Target: transverse speed of sound of 2.88 km/s, within 0.07 km/s, among 11 crystals of space group R-3c. Method MACE-MPA-0, program MACE 0.3.16, one candidate per run. For every candidate the mean atomic mass is known beforehand. It is given below.

```
candidate  mean atomic mass (u)
LaAl7Au3                   83.5
Ga2O3                      37.5
Zr3C                       71.4
Sr3CaPtO6                  54.0
Al2O3                      20.4
LiBiO3                     52.8
TaCuO3                     58.5
ZnSiO3                     28.3
CrMo2N3                    47.7
VBO3                       21.9
Al2S3                      30.0
```

Earlier results for crystals of space group R-3c show that those with a higher mean atomic mass mostly have a lower transverse speed of sound. This trend, which holds for crystals of space group R-3c, was used to guide the choice.

First run, VBO3: transverse speed of sound 4.36 km/s. Above target, hence a candidate with a higher mean atomic mass: CrMo2N3 (mean atomic mass 47.7 u) gives 4.48 km/s. Contrary to expectation, CrMo2N3 lies further from the target. So the mean atomic mass alone does not decide the outcome, and the search goes on. Since the result is too high, LaAl7Au3 follows, its mean atomic mass being higher at 83.5 u. It gives 2.69 km/s. This is too low, so a crystal with a lower mean atomic mass is taken next: Zr3C, with 71.4 u. It gives 2.60 km/s. Departure from the rule of thumb at Zr3C: the result moved away from the target. More than the mean atomic mass is involved. The search is continued. To raise the value, TaCuO3 is calculated (mean atomic mass 58.5 u, lower): 2.90 km/s. The crystal sought is therefore this one. No further candidates were examined.